**Finding the right biaxial strain in the (110) plane for a chosen mean nearest-neighbour distance in Lu2ScInN4 (I-4m2)**

We look for the biaxial strain in the (110) plane that gives Lu2ScInN4 (I-4m2) a mean nearest-neighbour distance of 2.252 Å, within 0.002 Å. Each run is a MACE-MPA-0 calculation in MACE 0.3.16. Runs were possible at a fixed set of settings only. These were -2.25, -1.5, -0.75 and 0 %.

At 0 %, the calculation gives 2.293 Å.
It is known that stretching a crystal usually moves its atoms apart. With the value too high, the search turns to -1.5 %. The result there is 2.267 Å.
Fitting a straight line to the last two runs gives about -2.37 %. So the next run is at -2.25 %. It gives 2.251 Å.
The value is within the tolerance. No further runs are needed.